## Screening crystals of three elements for a target minimum direct gap

Which of 10 crystals of three elements has a minimum direct gap of 1.877 eV, to within 0.090 eV? We calculate the minimum direct gap for one candidate at a time, using PBE in Quantum ESPRESSO 7.5. A separate method, PBEsol, was used to relax the crystal structures before these calculations were run.

The following table gives the mean atomic mass of each candidate. These values are already known.

```
candidate  structure  mean atomic mass (u)
KMgAs         P6_3mc                  46.1
TiSiC2          P3m1                  25.0
HfTi3O8         C2/m                  37.5
HfGe3O8         Cmmm                  43.7
NaSnP         P6_3mc                  57.6
Zn4SeS3           Pm                  54.6
Si3SnO8         P3m1                  27.6
GaInP2         I-42d                  61.6
HfGe3O8         Immm                  43.7
BNO4             I-4                  14.8
```

In earlier results for crystals of three elements, the mean atomic mass and the minimum direct gap mostly move in opposite directions, with a higher mean atomic mass going with a smaller minimum direct gap. This tells us which candidate to pick. The first candidate is HfTi3O8. Its minimum direct gap comes out as 1.990 eV. That is too high, so we pick a crystal with a higher mean atomic mass: HfGe3O8 (Cmmm), whose mean atomic mass is 43.7 u. It gives 1.921 eV. That is close enough to the target of 1.877 eV, so the search ends with this crystal.